The task is to find, among 14 crystals that contain aluminium, a crystal with a band gap of 2.36 eV, within 0.10 eV. Candidates are calculated one at a time with r2SCANh in VASP. Prior to these calculations, the structures were relaxed with r2SCAN. For every candidate, the mean atomic mass is known in advance, as listed here.

| candidate | structure | mean atomic mass (u) |
|---|---|---|
| AlIn5Sb3As3 | P3m1 | 99.26 |
| Al2In3Sb3As2 | R3m | 91.35 |
| Al4PN3 | Pm | 22.62 |
| Sc2Al3B3N8 | Pm | 19.71 |
| LaYAl2O6 | P-3m1 | 37.78 |
| AlGa4InSb6 | P3m1 | 95.94 |
| Al3BP2N2 | P-4m2 | 22.71 |
| AlGa4InN6 | P3m1 | 42.06 |
| ScAl2N3 | Immm | 23.49 |
| Al5GaSb2As4 | Cm | 62.32 |
| AlCuS2 | P6_3/mmc | 38.66 |
| AlGa5Sb2As4 | P1 | 76.57 |
| Al3Ga3Sb2As4 | Cm | 69.44 |
| InAlN2 | P3m1 | 42.45 |

As a guide, earlier data on crystals that contain aluminium show that the band gap is mostly smaller for those whose mean atomic mass is higher.

Candidate 1 is Sc2Al3B3N8, and the result is 3.33 eV. Too high. Moving to a higher mean atomic mass, the next candidate is AlGa4InN6 (42.06 u), with a result of 1.93 eV. From a straight line through the last two results, the target corresponds to a mean atomic mass of about 35.20 u. The nearest candidate left is LaYAl2O6, with 37.78 u. It gives 5.00 eV. With the result too high, the search turns to a higher mean atomic mass. AlCuS2, with 38.66 u, gives 2.40 eV. This crystal therefore meets the criterion, and the search stops after four runs.